We seek the share of In replaced by Al at which In3AsP2 (Cm) has an effective hole mass of 0.20 mₑ (tolerance 0.01 mₑ). The effective hole mass is calculated with PBEsol, using VASP. We may carry out runs at 33.3, 50, 83.3 and 100 % and at no intermediate or additional settings.

A first calculation at 50 % yields 0.25 mₑ.

This is too high, and one run does not show which way to go, so a second run is made at 33.3 %. It gives 0.20 mₑ.

That is close enough to the target, so we stop here.